**Screening crystals that contain oxygen for a target maximum zone-centre phonon frequency without LO shift**

The task is to find, among 10 crystals that contain oxygen, a crystal whose maximum zone-centre phonon frequency without LO shift is 825 cm⁻¹ within 8 cm⁻¹. Each candidate is calculated in turn with r2SCAN+D3(BJ)-ATM, using the unnamed plane-wave code. The table below gives the mean nearest-neighbour distance of each candidate, taken from earlier calculations.

| candidate | structure | mean nearest-neighbour distance (Å) |
|---|---|---|
| YV2GaO8 | I-4 | 1.797 |
| TiGeO4 | I-4m2 | 1.891 |
| CaGaAsO | P6_3mc | 2.120 |
| LaYAl2O6 | P4/mmm | 2.006 |
| AlCdNO | Pmc2_1 | 1.916 |
| GeO2 | Pbcn | 1.863 |
| ZnSnO3 | R3c | 2.000 |
| LuNbO4 | P-4m2 | 2.063 |
| Ti2SiGeO8 | I-4m2 | 1.723 |
| ScNbO4 | P-4m2 | 2.005 |

Previous results for crystals that contain oxygen suggest that a larger mean nearest-neighbour distance generally accompanies a lower maximum zone-centre phonon frequency without LO shift. The choice of candidate is guided by this. The search opens with CaGaAsO, which gives 647 cm⁻¹. That is too low, so we turn to a crystal with a smaller mean nearest-neighbour distance: AlCdNO, whose mean nearest-neighbour distance is 1.916 Å. It gives 750 cm⁻¹. Drawing a straight line through the two most recent results, we expect the target near a mean nearest-neighbour distance of 1.767 Å. The closest remaining candidate is YV2GaO8, at 1.797 Å, which yields 858 cm⁻¹. A straight line through the last two results puts the target at a mean nearest-neighbour distance of about 1.833 Å. Of the candidates left, GeO2 (1.863 Å) comes nearest, and it gives 827 cm⁻¹. That matches the target of 825 cm⁻¹, so this crystal is the one sought.